We search 11 point defects in crystals that contain oxygen for a change in volume per atom of 3.44 %, within 0.10 %, calculating one candidate at a time with r2SCAN0 in the unnamed plane-wave code.

Values of the distance to the site's neighbours for all candidates were available from earlier calculations and are collected below.

```
candidate	crystal structure	defect	mean distance to neighbours (Å)
ZnSnO3	R-3	Ge-doped, cell of 40 atoms	2.2755
LaGaS2O	Pbcm	As-doped, cell of 40 atoms	2.3218
AlAgO2	Pna2_1	Ga-doped, cell of 32 atoms	1.8245
YGaO3	Pnma	Al-doped, cell of 40 atoms	1.9179
Na3InP2O8	C2/m	Sn-doped, cell of 56 atoms	1.9155
GeO2	P4_2/mnm	Rh-doped, cell of 48 atoms	1.9358
Sc2O3	C2/m	Se-doped, cell of 45 atoms	2.5005
NbGaO4	C2/m	S-doped, cell of 36 atoms	2.2412
ZrSiO4	I4_1/amd	C-doped, cell of 36 atoms	1.7743
Ba3V2O8	R-3m	3.12% P	2.2146
Ta2VO6	P4_2/mnm	Bi-doped, cell of 36 atoms	2.2596
```

For point defects in crystals that contain oxygen, earlier results indicate that the change in volume per atom is mostly larger where the distance to the site's neighbours is larger. The choice of candidates follows this. For the first candidate, C-doped ZrSiO4, the change in volume per atom comes out as 1.35 %. Being below the target, this calls for a larger distance to the site's neighbours. Ba3V2O8 with 3.12% P, at 2.2146 Å, gives 3.49 %. This crystal meets the target of 3.44 % within the tolerance, and the search stops.